For K2GaAgCl6 (Fm-3m), we search for the biaxial strain in the (111) plane that gives a mean nearest-neighbour distance of 2.621 Å within 0.001 Å. The calculations use PBEsol in GPAW 26.7.0. Only the settings -1.5, -1, -0.5 and 0 % are open to calculation.

The search begins at 0 %, where the result is 2.631 Å. So far the result is too high, and stretching a crystal usually moves its atoms apart. The search therefore continues with -1 % and obtains 2.621 Å. The result meets the target within the tolerance, and the search stops after two runs.